The question is at which share of Bi replaced by Sb the lattice parameter a of Bi6Te5Se (P3m1) reaches 4.279 Å, within 0.006 Å. We answer it with PBE+D4 calculations in VASP 6.6.1. The available runs are at 0, 16.7, 66.7, 83.3 and 100 % only.

The first run, at 0 %, gives 4.387 Å. The first run used an end of the available range and gave a value above the target. Only settings on one side remain, so 16.7 % is run next. It gives 4.364 Å. From the last two runs, a straight line gives about 78 %. Closest available is 83.3 %, which gives 4.278 Å. That is within the tolerance, so the search stops here.